The task is to find which of 9 films with (0001) faces has a surface energy of 0.78 J/m², to within 0.06 J/m². Calculations with CHGNet 0.3.0 in the chgnet package give the surface energy of one candidate at a time.

The following table reports the mean nearest-neighbour distance of each candidate as known from earlier calculations.

| candidate | crystal structure | film | mean nearest-neighbour distance (Å) |
|---|---|---|---|
| Ti2O3(0001) | R-3c | 7.0 Å | 1.9228 |
| TaGe2(0001) | P6_222 | 9.1 Å | 2.6689 |
| Ir(0001) | hcp | 20.0 Å | 2.6937 |
| Mg2Au3(0001) | P-3m1 | 5.6 Å | 2.7431 |
| Tl(0001) | hcp | 11.1 Å | 3.4476 |
| Fe3Co2(0001) | R-3m | 4.1 Å | 2.3580 |
| Cs(0001) | hcp | 4.4 Å | 5.5217 |
| WSn2(0001) | P6_222 | 7.5 Å | 2.7770 |
| Ni(0001) | hcp | 8.0 Å | 2.4655 |

Among films with (0001) faces, a larger mean nearest-neighbour distance mostly goes with a lower surface energy, as earlier results show. The search uses this to pick candidates.

A calculation for Mg2Au3(0001), the first candidate, yields 0.16 J/m².

To raise the result, the next candidate is Ti2O3(0001), whose mean nearest-neighbour distance of 1.9228 Å is smaller. It gives 0.76 J/m².

This matches the target of 0.78 J/m², and the search stops after two runs.